SiGe (Pmma): dependence of the band gap on pressure

Calculations with PBEsol in GPAW 26.7.0 were used to find the pressure that brings the band gap of SiGe (Pmma) to 0.279 eV within 0.006 eV. Calculations are available only at 0, 1.5, 3 and 6 GPa.

A first run was made at 3 GPa. It gives 0.234 eV. Since the result falls short of the target and one run does not indicate the direction, a second calculation was made at 1.5 GPa. It yields 0.264 eV.

The target has not yet been reached in this direction. A run further on, at 0 GPa, gives 0.296 eV. Neither 0 GPa nor 1.5 GPa, which are neighbouring settings, gives a result within the tolerance of the target, although the target of 0.279 eV lies between their results. The closer of the two is 1.5 GPa, at 0.264 eV. The target would be reached at about 0.8 GPa on a straight line between them.